The question here is at which pressure the volume per atom of NaBiO3 (R-3) reaches 14.1 Å³, to within 0.1 Å³. We answer it with PBE calculations in VASP. We can run calculations at 0, 1.5, 3, 4.5 and 6 GPa and at no other settings.

A first calculation at 0 GPa yields 15.1 Å³. So far the result is too high, and we know that pressure lowers the volume per atom. That points to 1.5 GPa as the next setting. It gives 14.7 Å³.

Right direction, not far enough: the next run goes on to 3 GPa and gives 14.4 Å³. A straight line through the last two runs reaches the target at about 4.5 GPa. The nearest available setting is 4.5 GPa, which gives 14.1 Å³. The result lies within the tolerance, which ends the search after four runs.